### Finding the pressure at which AlBiO3 (R3c) reaches a set mean nearest-neighbour distance

For AlBiO3 (R3c), the mean nearest-neighbour distance depends on the pressure. Runs with PBEsol in VASP find the pressure that gives 1.966 Å, within 0.001 Å. The choice of setting is limited to 0, 2.5, 5 and 10 GPa.

Run 1 is at 0 GPa. It gives 1.975 Å. Result so far: too high. From physics, pressure usually brings the atoms closer together. The search therefore continues with 5 GPa, which gives 1.969 Å. The value moved toward the target but did not reach it. So the run at 10 GPa goes further. It gives 1.965 Å. The run at 10 GPa gives 1.965 Å. This meets the target of 1.966 Å. Total: three runs. Interpolating between runs, the setting for exactly 1.966 Å is about 8.75 GPa.